The maximum zone-centre phonon frequency without LO shift of crystals of space group I4/mmm that contain nitrogen and the search for a wanted value

The aim of this search is to find which of 11 crystals of space group I4/mmm that contain nitrogen has a maximum zone-centre phonon frequency without LO shift of 657 cm⁻¹, within 7 cm⁻¹. The maximum zone-centre phonon frequency without LO shift is calculated with PET-OMat-S in UPET 0.3.1 for one candidate at a time.

Earlier calculations provide the mean nearest-neighbour distance of each candidate, and the table below summarises them.

```json
[
  {"candidate": "Zr3Hf2N5", "mean nearest-neighbour distance (Å)": 2.26},
  {"candidate": "Hf2CrN3", "mean nearest-neighbour distance (Å)": 2.14},
  {"candidate": "Ti2Nb3N5", "mean nearest-neighbour distance (Å)": 2.15},
  {"candidate": "Li2GeN2", "mean nearest-neighbour distance (Å)": 1.86},
  {"candidate": "ZrHf2Cr2N5", "mean nearest-neighbour distance (Å)": 2.09},
  {"candidate": "Zr2Hf3N5", "mean nearest-neighbour distance (Å)": 2.25},
  {"candidate": "Nb3V2N5", "mean nearest-neighbour distance (Å)": 2.13},
  {"candidate": "Zr2Nb3N5", "mean nearest-neighbour distance (Å)": 2.23},
  {"candidate": "ZrMo2CN2", "mean nearest-neighbour distance (Å)": 2.15},
  {"candidate": "Zr7HfN8", "mean nearest-neighbour distance (Å)": 2.28},
  {"candidate": "HfTi6N7", "mean nearest-neighbour distance (Å)": 2.11}
]
```

Earlier results for crystals of space group I4/mmm that contain nitrogen indicate that a larger mean nearest-neighbour distance mostly goes together with a lower maximum zone-centre phonon frequency without LO shift. The choice of candidates was based on this. For Zr2Nb3N5, the first candidate, the maximum zone-centre phonon frequency without LO shift is 547 cm⁻¹. With the result too low, Nb3V2N5 is chosen next for its smaller mean nearest-neighbour distance of 2.13 Å. It gives 559 cm⁻¹. Since the result lies below the target, the next candidate should have a smaller mean nearest-neighbour distance. This is ZrHf2Cr2N5, with 2.09 Å, and its calculation gives 612 cm⁻¹. The value falls short of the target, and the search therefore moves to a smaller mean nearest-neighbour distance. For Li2GeN2, with a mean nearest-neighbour distance of 1.86 Å, the result is 919 cm⁻¹. The search therefore ends here. Following the guiding rule and the values computed so far, a mean nearest-neighbour distance between 1.86 Å and 2.09 Å would be expected for the crystal sought, although no untried candidate falls between these two values. The nearest result, against a target of 657 cm⁻¹, was 612 cm⁻¹ for ZrHf2Cr2N5.